## Finding the pressure that gives Al2O3 (R-3c) a chosen elastic constant C44

At which pressure does the elastic constant C44 of Al2O3 (R-3c) reach 156.22 GPa, within 0.70 GPa? Calculations with PBEsol in VASP answer this. The choice is limited to 0, 1.5, 3, 4.5 and 6 GPa, since runs are possible only there.

The first result, at 1.5 GPa, is 146.11 GPa. This is too low, and one run does not show which way to go, so a second run follows at 0 GPa. It gives 142.95 GPa. A linear estimate from the last two runs puts the target near 6.3 GPa. The closest available setting is 6 GPa, which gives 156.35 GPa. This is within the tolerance, so the search ends after three runs.